**SnSiO4 (Cmmm): biaxial strain in the (010) plane required for a given minimum direct gap**

Objective: a minimum direct gap of 1.939 eV ± 0.020 eV for SnSiO4 (Cmmm), reached by adjusting the biaxial strain in the (010) plane. Method: PBEsol, run in VASP 6.6.1. Only 0, +0.5, +1 and +1.5 % are available as settings for the runs.

Run 1 at 0 %: 2.071 eV. Setting +0.5 % was chosen next. The first run, at the end of the available range, had given a value above the target, which leaves only settings on one side. The run with +0.5 % gives 1.938 eV. The search ends here, since the result is close enough to the target. Total: two runs. Interpolation gives approximately +0.496 % for an exact value of 1.939 eV.